Al2O3 (C2/m): setting the volume per atom by changing the biaxial strain in the (001) plane

For Al2O3 (C2/m), the biaxial strain in the (001) plane is changed until the volume per atom is 9.925 Å³, within 0.020 Å³. All runs are done with PBE in CP2K. Only the values 0, +1, +2 and +3 % can be sampled in the calculations.

The first run, at 0 %, gives 9.633 Å³.

The value so far is too low. We know that stretching a crystal usually gives it more volume. The next run therefore used +2 %. It gave 9.937 Å³. This is within the tolerance of the target. The search ends here.